For TlFe3Te3 (P6_3/m), we search for the strain along [0001] under uniaxial stress that gives a volume per atom of 23.77 Å³ within 0.02 Å³, calculating each setting with PBE in VASP. Keep in mind that calculations are available only at 0, +0.8, +1.6 and +2.4 %, so the answer has to be one of these settings.

At +1.6 %, the first calculation yields 23.72 Å³. So far the result is too low. Recall that stretching a crystal usually gives it more volume. Following that, we try +2.4 % next and obtain 23.81 Å³. There is no setting that works. The target of 23.77 Å³ falls between the results of the neighbouring settings +1.6 % and +2.4 %, and neither result is close enough. We take +2.4 %, the closer of the two, which gives 23.81 Å³. Connecting the two results with a straight line, the target is reached at about +2.04 %.